I am looking for a crystal among 10 crystals that contain oxygen whose effective electron mass is 0.426 mₑ, give or take 0.030 mₑ. Each candidate is calculated separately with r2SCAN+SOC in the unnamed code. The candidates and their minimum direct gaps, taken from earlier calculations, are listed below.

| candidate | structure | minimum direct gap (eV) |
|---|---|---|
| WSnO5 | Pmc2_1 | 1.946 |
| Ba2ZrSnO6 | Fm-3m | 4.842 |
| ZrHf3O8 | I-42m | 5.069 |
| LiBiO2 | R-3m | 1.457 |
| YB3O6 | Ibam | 5.867 |
| K2InBO4 | F-43m | 2.689 |
| MgSiSnO5 | Amm2 | 3.295 |
| KZr2BiO6 | Fm-3m | 0.728 |
| TiO2 | P4_2/nmc | 2.968 |
| AlBiO3 | cubic perovskite | 1.904 |

Earlier results for crystals that contain oxygen show that those with a larger minimum direct gap mostly have a larger effective electron mass. I used this to guide the choice.

Starting with KZr2BiO6, I obtain an effective electron mass of 0.349 mₑ. That is too low, so the next candidate should have a larger minimum direct gap. I chose LiBiO2, whose minimum direct gap is 1.457 eV. It gives 0.400 mₑ. That is within tolerance of the target, so this is the crystal the search was for.